The goal is the volume per atom at which CdTe (zinc blende) has a band gap of 0.88 eV, to within 0.03 eV. Each run uses revPBE in the unnamed code. The available settings are 31.634, 32.922, 34.135, 35.98, 37.479, 38.229 and 38.979 Å³. No others can be computed.

Start at 38.979 Å³. This gives 0.49 eV. The result is too low, and the first run sat at the edge of the range. So only one direction is left. Running 35.98 Å³ gives 0.72 eV. By a linear estimate, the target lies at about 33.89 Å³. The closest available setting is 34.135 Å³, and it gives 0.87 eV. This is within the tolerance. The search ends.

The following table gathers the runs above in the order made.

```
volume per atom (Å³)  band gap (eV)
38.979                         0.49
35.98                          0.72
34.135                         0.87
```